For Ta (bcc), the aim is to find the thickness of a film with (111) faces at which the density of states near the Fermi level comes to 1.11 states/eV per atom within 0.01 states/eV per atom. Calculations with PBEsol, carried out in GPAW 26.7.0, settle the matter. At our disposal are runs at the settings 4.7, 5.7, 6.6 and 7.6 Å and at no others, and it is within this set that the answer has to be found.

The search opens with a run at 6.6 Å, which gives 1.15 states/eV per atom. The value so far lies above the target, but one run alone does not reveal the direction in which to move, so a second is made at 7.6 Å, giving 1.19 states/eV per atom. This moved away from the target, so we turn to the other side and try 5.7 Å, which gives 1.12 states/eV per atom. The result falls within the tolerance of the target, and the search is complete after three runs.

The table below summarises the full sequence of runs just described, from the first to the last.

| thickness (Å) | DOS within 0.2 eV of the Fermi level (states/eV per atom) |
|---|---|
| 6.6 | 1.15 |
| 7.6 | 1.19 |
| 5.7 | 1.12 |